The question now is which of 12 crystals of space group I-4m2 has an effective electron mass of 0.57 mₑ, to within 0.02 mₑ. I calculate the effective electron mass with r2SCAN in the unnamed code, one candidate at a time.

For each candidate the minimum direct gap is already available from earlier calculations. I list them here.

| candidate | minimum direct gap (eV) |
|---|---|
| Si4PbC5 | 1.188 |
| AlGa2In2N5 | 1.227 |
| Hf2SiSnO8 | 4.196 |
| MgZn2Hg2Te5 | 0.733 |
| Ga2InP3 | 1.617 |
| AlGa2In2P5 | 1.797 |
| AlGa2In2Sb5 | 0.425 |
| Al2CuAsSe2 | 1.148 |
| La3Ti2N3O4 | 1.390 |
| La3Si2N3O4 | 2.175 |
| ZrHfGe2O8 | 5.096 |
| AlGa2In2As5 | 0.751 |

I rely on a pattern seen earlier for crystals of space group I-4m2: those with a larger minimum direct gap mostly show a larger effective electron mass. To begin, I calculate AlGa2In2P5 and obtain an effective electron mass of 0.21 mₑ. Too low, then. I move to Hf2SiSnO8, whose minimum direct gap is larger at 4.196 eV, and get 0.58 mₑ. This is close enough to the target of 0.57 mₑ, so I stop here with this crystal after two runs.